### A target mean nearest-neighbour distance among crystals of three elements

The question is which of 10 crystals of three elements has a mean nearest-neighbour distance of 1.93 Å, within 0.03 Å. The mean nearest-neighbour distance is calculated one candidate at a time with SCAN in VASP.

The known mean atomic mass of each candidate is given in the following table.

```
candidate  structure  mean atomic mass (u)
Zn4Se3S        P-6m2                 66.31
AlCuPt          Fmmm                 95.20
TaGa2Ni       I4/mmm                 94.77
TaSi4C5         P3m1                 35.33
Al3InSb4       P-4m2                 85.35
ScIn3N4        P-43m                 55.68
AgAu2Sn        F-43m                155.13
Ga4AsN3        P-43m                 49.48
BeSO4            I-4                 17.51
SiPbSb2          R3m                119.70
```

The choice of candidates follows a trend seen in earlier results for crystals of three elements. In these, a higher mean atomic mass usually comes with a larger mean nearest-neighbour distance.

We start with Ga4AsN3. The calculation gives 2.05 Å. The target is lower than this result. A candidate with a lower mean atomic mass is therefore chosen. TaSi4C5, at 35.33 u, gives 1.91 Å. This crystal meets the requirement. The search ends after two runs.